Here the in-plane stress of KMgF3 (cubic perovskite) should come out at 1.3 GPa, within 0.1 GPa. The unknown is the biaxial strain in the (110) plane. We search for it with PBE runs in Quantum ESPRESSO. Bear in mind that the runs are limited to -1, -0.5, +0.5 and +1 %.

To begin, we take +0.5 %. This yields 0.7 GPa. The result so far is too low. Physics gives a guide here: more stretching needs more tensile stress. Following it, we choose +1 % and obtain 1.3 GPa. The target is met, so the search finishes.